**Tuning the mean nearest-neighbour distance of Al6CuRu2 (C2/m) by pressure**

I now ask what pressure brings the mean nearest-neighbour distance of Al6CuRu2 (C2/m) to 2.524 Å, allowing a tolerance of 0.003 Å. To find out, I carried out a series of PET-OMAD-S calculations in UPET 0.3.1. Calculations are available only at the following settings: 0, 2.5, 5 and 10 GPa.

At 0 GPa, the starting point, the result is 2.589 Å. The search has so far produced a value that is too high. As pressure usually brings the atoms closer together, the setting to try next is 2.5 GPa. Its result is 2.571 Å. From the last two runs, a linear estimate puts the target at roughly 9.0 GPa. At 10 GPa, the nearest available setting, the result is 2.526 Å. This meets the target of 2.524 Å within the tolerance, which concludes the search.